For MoC (P3m1), the biaxial strain in the (0001) plane yielding a mean nearest-neighbour distance of 2.0719 Å to within 0.0040 Å is sought. PET-OMat-S calculations with UPET are used for this purpose. The search was confined to the discrete settings -1.5, 0, +1.5 and +3 %.

The search is started at +3 %, where 2.0947 Å is obtained. The current value was too high. Given that stretching a crystal usually moves its atoms apart, a run at +1.5 % was carried out, and 2.0734 Å was found. This result is within the tolerance, so the search was concluded.